The goal is a minimum direct gap of 1.779 eV, within 0.090 eV, found among 12 crystals of four elements. The minimum direct gap of each candidate is calculated in turn with WC in GPAW. Before the calculations, each structure was relaxed with PBE.

The candidates and their known mean atomic mass are as follows.

```
candidate,structure,mean atomic mass (u)
Al2InSbAs2,Cm,73.40
MgZnCdO3,P3m1,41.68
In2SiGeO7,Cm,40.21
NaLiBi2F12,R-3m,42.24
LuScAl2O6,I-42m,36.99
NaLiIr2O4,P2/m,59.80
Cd2GeSnO6,R3,51.22
TaPb2BiO6,Fm-3m,90.03
ZrHfSi2O8,Pm,37.82
YInB2N4,Cm,35.17
KScTi2O6,Pmm2,27.58
BaTi2PbO6,Fm-3m,53.63
```

Earlier results for crystals of four elements show that those with a higher mean atomic mass mostly have a smaller minimum direct gap. We use this to choose the next candidate. The search opens with ZrHfSi2O8, whose minimum direct gap is 2.229 eV. The last result sits above the target. Next comes NaLiBi2F12, with its higher mean atomic mass of 42.24 u, and it gives 2.627 eV. The rule of thumb fails for NaLiBi2F12, whose result moved away from the target. The mean atomic mass is clearly not the whole story. Since the result is too high, we turn to NaLiIr2O4, which has a higher mean atomic mass (59.80 u). It gives 1.370 eV. The linear estimate is a mean atomic mass of about 54.09 u. BaTi2PbO6, whose mean atomic mass is 53.63 u, comes nearest and gives 1.819 eV. Found it after four runs. The search ends.